Among 14 crystals that contain hafnium, which one has a formation energy of -1.66 eV/atom to within 0.10 eV/atom? We calculate the formation energy with PBEsol in VASP 6.6.1, taking one candidate at a time. As a starting point, earlier calculations supply the volume per atom of each candidate, summarised below.

\begin{tabular}{lrr}
\hline
candidate & structure & volume per atom (Å³) \\
\hline
Hf3TiN4 & Pm-3m & 10.9 \\
HfTi2WO8 & Pm & 11.1 \\
Hf4TiC5 & R-3m & 11.8 \\
Zr2Hf2N3 & R3m & 13.2 \\
ZrHf4C5 & R-3m & 12.3 \\
Hf2Al3Cu & Cm & 16.6 \\
Zr2Hf3W3C4 & P3m1 & 14.5 \\
NaLiLa2Hf4O12 & P1 & 12.9 \\
HfAl2PbO6 & R32 & 10.4 \\
Hf2FePt3 & R-3m & 16.1 \\
HfNbC2 & P-3m1 & 12.2 \\
HfTi2CN2 & I4/mmm & 10.4 \\
Zr2HfMoN4 & Cm & 11.5 \\
Hf3Be & P6\_3/mmc & 18.2 \\
\hline
\end{tabular}

For crystals that contain hafnium, earlier results indicate that the formation energy is mostly higher where the volume per atom is larger. The choice of candidates follows this trend. The search opens with Zr2Hf3W3C4, which gives -0.27 eV/atom. The result lies above the target, and we therefore turn to a crystal with a smaller volume per atom: HfTi2WO8, whose volume per atom is 11.1 Å³. It gives -2.91 eV/atom. If the value changed linearly with the volume per atom, the target would lie at about 12.7 Å³. Of the candidates still open, NaLiLa2Hf4O12 (12.9 Å³) is the closest, and it gives -3.39 eV/atom. With NaLiLa2Hf4O12 the value moves away from the target, which shows that the volume per atom is not the only factor. We carry on with the search. To raise the value, the next candidate is Zr2Hf2N3, with a larger volume per atom, namely 13.2 Å³. Its result is -1.69 eV/atom. This crystal therefore meets the target of -1.66 eV/atom within the tolerance, and the search ends after four runs.